Using r2SCAN in the unnamed plane-wave code, we searched for the biaxial strain in the (0001) plane giving a maximum zone-centre phonon frequency without LO shift of 846.95 cm⁻¹ for Si5PbN8 (R-3m), to within 7.00 cm⁻¹. The search was limited to the settings for which runs were possible, namely 0, +1.5, +3 and +4.5 %.

The search began at 0 %, with a result of 902.40 cm⁻¹.

With the first run at one end of the range and its value too high, the remaining settings all lay on one side. We ran +3 % next and obtained 834.64 cm⁻¹.

With the target between the values at 0 % and +3 %, the next choice was +1.5 %. This gave 867.99 cm⁻¹.

The search ended without a match. +1.5 % and +3 % were adjacent settings whose results bracketed 846.95 cm⁻¹, yet both fell outside the tolerance. +3 % came closest with 834.64 cm⁻¹. Linear interpolation put the target at roughly +2.4 %.

All runs are collected in the following table in the order they were carried out.

```
strain (%)  max. phonon at Γ, no LO shift (cm⁻¹)
0                                         902.40
3                                         834.64
1.5                                       867.99
```